Determination of the pressure that yields a target lattice parameter a in Cd2Sn2TeS3 (Pmmm)

This section determines the pressure at which the lattice parameter a of Cd2Sn2TeS3 (Pmmm) equals 4.0060 Å to within 0.0040 Å, using PBE calculations in VASP. The available runs are restricted to 0, 1, 2, 3 and 4 GPa, and no intermediate settings can be computed.

At 0 GPa, the first calculation yields 4.0819 Å.

The current value is too high. It is known that pressure usually shortens the lattice parameters. The search therefore moves to 1 GPa, which yields 4.0606 Å.

From a linear estimate based on the last two runs, the target lies at about 3.6 GPa. The next run is therefore made at 4 GPa, the nearest available setting, and gives 4.0050 Å.

With this result inside the tolerance, the search ends.